# Determination of the share of P replaced by As at which AlP (R-3m) reaches a target mean nearest-neighbour distance

Objective: find the share of P replaced by As at which the mean nearest-neighbour distance of AlP (R-3m) reaches 2.44 Å within 0.01 Å. Each run is a PBE calculation in VASP. Runs are available only at the following settings: 0, 25, 50, 75 and 100 %.

The first run is made at 50 % and gives 2.39 Å. Since the value falls short of the target and a single point gives no slope, a run at 100 % follows. Result: 2.50 Å. A straight line through the last two runs reaches the target at about 73 %. The nearest available setting is 75 %, which gives 2.44 Å. The search is terminated: the tolerance is satisfied after three runs.